Finding the strain along [110] under uniaxial stress at which BaBiBrO2 (I4mm) reaches a set transverse strain

This search looks for the strain along [110] under uniaxial stress that gives BaBiBrO2 (I4mm) a transverse strain of −0.479 %, within 0.050 %. All runs use PBEsol in VASP. Calculations can be done for -2, -1, +1 and +2 % and for no other settings.

The first run is at +1 %. It gives −0.235 %.
The result is too high. From physics, a crystal that is stretched in one direction usually shrinks across it. That points to +2 % as the next setting. +2 % gives −0.461 %.
This is close enough. The search is complete after two runs.